Looking through crystals that contain mercury for the right mean nearest-neighbour distance

The question was which of 15 crystals that contain mercury had a mean nearest-neighbour distance of 2.66 Å, within 0.02 Å. We calculated the mean nearest-neighbour distance one candidate at a time, with optB88-vdW in SIESTA.

We already had the mean atomic mass for each candidate, as the table below shows.

```json
[
  {"candidate": "Hg2GeSe4", "structure": "I-4", "mean atomic mass (u)": 112.81},
  {"candidate": "Zn2Cd3HgS6", "structure": "P3m1", "mean atomic mass (u)": 71.75},
  {"candidate": "HgPbS2", "structure": "P3m1", "mean atomic mass (u)": 117.98},
  {"candidate": "Zn2Cd3HgSe6", "structure": "P3m1", "mean atomic mass (u)": 95.20},
  {"candidate": "HgTe", "structure": "wurtzite", "mean atomic mass (u)": 164.09},
  {"candidate": "HgSnBiAs", "structure": "R3m", "mean atomic mass (u)": 150.80},
  {"candidate": "CdHgS2", "structure": "P3m1", "mean atomic mass (u)": 94.28},
  {"candidate": "Mg3HgSeS3", "structure": "P3m1", "mean atomic mass (u)": 56.08},
  {"candidate": "ZnHgSeS", "structure": "R3m", "mean atomic mass (u)": 94.25},
  {"candidate": "HgS", "structure": "wurtzite", "mean atomic mass (u)": 116.33},
  {"candidate": "HgPdPb4", "structure": "I422", "mean atomic mass (u)": 189.30},
  {"candidate": "Zn2Cd3HgTe6", "structure": "P3m1", "mean atomic mass (u)": 119.51},
  {"candidate": "Cu2HgSnS4", "structure": "I-42m", "mean atomic mass (u)": 71.83},
  {"candidate": "Cd7HgTe2S6", "structure": "P3m1", "mean atomic mass (u)": 89.69},
  {"candidate": "ZnHg6Te6Se", "structure": "R3m", "mean atomic mass (u)": 150.96}
]
```

We relied on a trend from earlier results for crystals that contain mercury: a higher mean atomic mass mostly came with a larger mean nearest-neighbour distance.

The search began with HgS, at 2.60 Å.

With the result below the target, we chose Zn2Cd3HgTe6, which had a higher mean atomic mass at 119.51 u, and got 2.78 Å.

It was too high, so we went for a crystal with a lower mean atomic mass. That was HgPbS2, at 117.98 u, and it came out at 2.67 Å.

So this crystal was the one, and the search ended.